Our question is which of 15 crystals of space group Imm2 that contain nitrogen has a formation energy equal to -0.743 eV/atom, within a tolerance of 0.050 eV/atom. We answer it by calculating one candidate at a time, with PBE+D3(BJ) in Quantum ESPRESSO.

To guide the search we use the mean atomic mass, which is known for each candidate and shown in the following table.

```
candidate	mean atomic mass (u)
InB7PN7	20
AgSe2N	70
InB3N4	25
Al3B5N8	15
In3B5N8	32
B3SbN4	26
B4SbN3	26
AgS2N	46
InB7N8	19
AlB3N4	14
AlB7PN7	14
Ga4PN3	44
AlB7N8	13
B7SbN8	19
B4PN3	15
```

It helps to know a trend seen in earlier results for crystals of space group Imm2 that contain nitrogen: a higher mean atomic mass usually comes with a higher formation energy. We rely on this trend when picking candidates.

We begin with InB3N4. Its formation energy comes out as -0.108 eV/atom. We are above the target, so we look for a lower mean atomic mass. The choice falls on AlB7N8, with 13 u, which gives -1.011 eV/atom. Because this is too low, the next run is for InB7PN7, a crystal with a higher mean atomic mass (20 u). It yields 0.100 eV/atom. The result exceeds the target. Following the rule of thumb, we move to a lower mean atomic mass and calculate AlB3N4, whose mean atomic mass is 14 u. The result is -0.844 eV/atom. We are below the target, so we look for a higher mean atomic mass. The choice falls on InB7N8, with 19 u, which gives -0.502 eV/atom. Because this is too high, the next run is for Al3B5N8, a crystal with a lower mean atomic mass (15 u). It yields -0.743 eV/atom. This crystal meets the target within the tolerance, which concludes the search.